For CaTe (NiAs type), the question is which share of Ca replaced by Zn yields a density of 6.8 g/cm³, within 0.1 g/cm³. The answer is sought through r2SCAN calculations performed with the unnamed code. Only the settings 0, 33.3, 50, 83.3 and 100 % are accessible to the calculations.

Starting at 0 %, the value obtained is 4.2 g/cm³. An extreme setting was used for the first run, and the resulting value fell short of the target. The remaining settings all lie on one side of it. Of these, 33.3 % came next and gave 4.9 g/cm³.

The direction was correct, though the step was too small. At 83.3 %, further on, the value is 6.2 g/cm³. The change was in the right direction but insufficient. Continuing to 100 % yields 6.8 g/cm³. The value is sufficiently close to the target of 6.8 g/cm³, and the search is complete after four runs.